**Looking for a target minimum direct gap among crystals of four elements**

The question here is which of 12 crystals of four elements has a minimum direct gap of 3.885 eV, within 0.100 eV. We calculate the minimum direct gap for one candidate at a time with rev-vdW-DF2 in CP2K 2026.2.

From previous calculations, we already know the formation energy of every candidate. They are listed below.

<table>
<tr><th>candidate</th><th>structure</th><th>formation energy (eV/atom)</th></tr>
<tr><td>Sc2Al2GaN5</td><td>C2/m</td><td>−1.42</td></tr>
<tr><td>Sr2H2BrCl</td><td>P4mm</td><td>−1.66</td></tr>
<tr><td>Ge2Sn2TeSe3</td><td>Pm</td><td>−0.30</td></tr>
<tr><td>PtSn2Se2S4</td><td>P-3m1</td><td>−0.38</td></tr>
<tr><td>SnPb3Te2Se2</td><td>Pm</td><td>−0.49</td></tr>
<tr><td>YAl2InN4</td><td>P-42m</td><td>−1.05</td></tr>
<tr><td>GeSnTeSe</td><td>R3m</td><td>−0.33</td></tr>
<tr><td>WMoTe3S</td><td>Pmc2_1</td><td>−0.33</td></tr>
<tr><td>Sc2Sb2Te3Se3</td><td>Cm</td><td>−0.77</td></tr>
<tr><td>K2Ca2BrCl5</td><td>Cmmm</td><td>−2.37</td></tr>
<tr><td>ScGe2SbTe5</td><td>Cm</td><td>−0.39</td></tr>
<tr><td>W2Mo2SeS7</td><td>Pm</td><td>−0.98</td></tr>
</table>

To choose among the candidates, we lean on earlier results for crystals of four elements. In those, a higher formation energy mostly came with a smaller minimum direct gap. The first candidate is GeSnTeSe, and its minimum direct gap comes out as 0.403 eV. That is too low, so we pick a crystal with a lower formation energy next: K2Ca2BrCl5, whose formation energy is −2.37 eV/atom. It gives 4.303 eV. That is too high. The next candidate, Sc2Al2GaN5, has a higher formation energy (−1.42 eV/atom) and gives 1.586 eV. Since that falls short, we go for a lower formation energy. Sr2H2BrCl, with a formation energy of −1.66 eV/atom, gives 3.937 eV. This crystal meets the target of 3.885 eV within the tolerance, and the search ends.